Using MACE-MPA-0 in MACE 0.3.16, we go through 11 crystals that contain niobium one by one, looking for a mean nearest-neighbour distance of 2.1242 Å within 0.0200 Å.

We already have the mean atomic mass for all candidates, as listed below.

```
candidate,structure,mean atomic mass (u)
LaNbAlPbO6,P4_2/mmc,56.20
Nb2Mo2CN3,P3m1,53.97
TiNbRu2,Pmma,85.73
CaLiNbPbO6,F-43m,44.31
Li4NbO4,I4/m,20.52
NbIr2Mo5,P-4m2,119.64
LaNbPb2O6,Fm-3m,74.22
Sc2NbO5,Cmc2_1,32.85
Hf2Ta3Nb2C7,I4mm,83.55
TiNbO4,I-4m2,34.13
Hf2NbSiO8,Cmm2,50.50
```

Among crystals that contain niobium, a higher mean atomic mass has mostly gone with a larger mean nearest-neighbour distance in earlier results. We use that to guide the choice.

We start with NbIr2Mo5, which gives a mean nearest-neighbour distance of 2.5577 Å.

The result is too high, so the next mean atomic mass should be lower. LaNbPb2O6 has 74.22 u. It gives 2.2499 Å.

From a straight line through the last two results, the target lies at a mean atomic mass of about 55.67 u. The best match left is LaNbAlPbO6, with 56.20 u, and it gives 2.1130 Å.

The calculation for LaNbAlPbO6 gives 2.1130 Å and meets the target. The search took three runs.